We look for a density of 3.03 g/cm³, within 0.06 g/cm³, among 10 crystals that contain antimony. Each candidate gets its own optB88-vdW calculation in CP2K.

For guidance, here is the known mean atomic mass of each candidate:

| candidate | mean atomic mass (u) |
|---|---|
| In7Sb2P5 (R3m) | 85.9 |
| Cs2AgSbCl6 (Fm-3m) | 70.8 |
| Zn2SiGeSb4 (I-4) | 89.8 |
| Sc2AlSb3 (P-6m2) | 80.4 |
| Y4SbAsS3 (P-6m2) | 72.1 |
| In2SbP (P3m1) | 95.6 |
| Ge2Sb2Te5 (Cm) | 114.1 |
| Ga7Sb2P5 (R3m) | 63.3 |
| SrSn2Sb2 (P-3m1) | 113.7 |
| Al7Sb2P5 (R3m) | 41.9 |

Among crystals that contain antimony, those with a higher mean atomic mass mostly have a higher density. We use this trend to choose the next candidate.

Y4SbAsS3 is calculated first and gives 4.55 g/cm³. Too high. Next comes Al7Sb2P5, whose mean atomic mass is lower at 41.9 u. Its result is 3.00 g/cm³. This crystal is the one we were looking for. The search ends after two runs.